Which of 16 crystals of space group P4/mmm has a Young's modulus of 114.2 GPa, within 10.0 GPa? The Young's modulus is calculated for one candidate at a time with PBEsol in VASP 6.6.1.

The volume per atom of each candidate is known from earlier calculations. The table lists it.

<table>
<tr><th>candidate</th><th>volume per atom (Å³)</th></tr>
<tr><td>CaZnO2</td><td>11.74</td></tr>
<tr><td>VPt</td><td>13.77</td></tr>
<tr><td>NiCu2Ag</td><td>12.41</td></tr>
<tr><td>Mg2AuRh</td><td>15.69</td></tr>
<tr><td>PdMoSi2</td><td>13.74</td></tr>
<tr><td>Ti2AlW</td><td>15.76</td></tr>
<tr><td>Rb2PtCl4</td><td>31.57</td></tr>
<tr><td>CaMgS2</td><td>20.11</td></tr>
<tr><td>Al3RhIr2</td><td>13.29</td></tr>
<tr><td>Ba4ZrHf2TiO12</td><td>13.91</td></tr>
<tr><td>BaSrTe2</td><td>39.20</td></tr>
<tr><td>Hf2NiRu</td><td>15.96</td></tr>
<tr><td>Y3Zn2Cu</td><td>21.20</td></tr>
<tr><td>Sr2TeO</td><td>28.39</td></tr>
<tr><td>TiIr2W</td><td>14.71</td></tr>
<tr><td>Y2SbP</td><td>25.43</td></tr>
</table>

The candidates are crystals of space group P4/mmm. In earlier results for such crystals, a larger volume per atom mostly went with a lower Young's modulus. This rule guides the search.

First comes VPt, with a Young's modulus of 396.6 GPa.

Since this exceeds the target, the search moves to a larger volume per atom. BaSrTe2 has 39.20 Å³ and gives 48.9 GPa.

A straight line through the last two results puts the target at a volume per atom of about 34.42 Å³. Of the candidates left, Rb2PtCl4 is closest, at 31.57 Å³. It gives 19.1 GPa.

The rule of thumb fails for Rb2PtCl4, since the result moved away from the target. More than the volume per atom plays a role. The search goes on. Since the result is too low, the next candidate has a smaller volume per atom. For Y2SbP (25.43 Å³), we obtain 116.2 GPa.

This is the crystal that was sought. The search ends.